We searched for the share of S replaced by Te that brings the lattice parameter b of TaWS4 (single layer) to 6.1635 Å within 0.0090 Å, calculating each setting with MACE-MPA-0 in MACE 0.3.16. Calculations are available only at 0, 25, 50, 75 and 100 %, so the answer is limited to these settings.

Starting at 25 %, we obtain 5.7687 Å. That falls short of the target. To learn which way to move, we ran a second calculation at 50 %, with a result of 5.8578 Å. The last step helped but did not go far enough, so 100 %, further along, came next and gave 6.1814 Å. Since the results at 50 % and 100 % bracket the target, the next run was at 75 %, in between. It gives 6.1383 Å. The neighbouring settings 75 % and 100 % bracket the target of 6.1635 Å, but both results fall outside the tolerance, and the search stops without a match. The nearest result is 6.1814 Å at 100 %. Joining the two results by a straight line gives about 90 % for the target.